Among crystals that contain vanadium, one crystal with the wanted effective electron mass

Among 10 crystals that contain vanadium, a crystal is sought whose effective electron mass is 0.38 mₑ, within 0.08 mₑ. Each candidate is calculated in turn with PBE, using Quantum ESPRESSO.

Earlier calculations give the band gap of each candidate, listed below.

```
candidate   structure  band gap (eV)
VCu3SeS3          R3m           0.94
VAlSn2O8          I-4           1.49
VAlO4          P6_3mc           3.32
VGaC2          P6_3mc           0.44
VBi2SbO8          P-1           1.14
TaNb2VO10          P1           1.66
K4VSbO6            P3           1.79
ScVSi2O8        I-4m2           1.03
V4Co4Si3Sn      P-43m           0.51
VBi2AsO8          I-4           2.45
```

Earlier results for crystals that contain vanadium show that those with a larger band gap mostly have a larger effective electron mass. This guides the choice of candidates.

For the first candidate, ScVSi2O8, the effective electron mass is found to be 2.52 mₑ. The result exceeds the target, so the search turns to a smaller band gap. With V4Co4Si3Sn, whose band gap is 0.51 eV, the value is 0.44 mₑ. This matches the target of 0.38 mₑ within the tolerance, so the search is complete.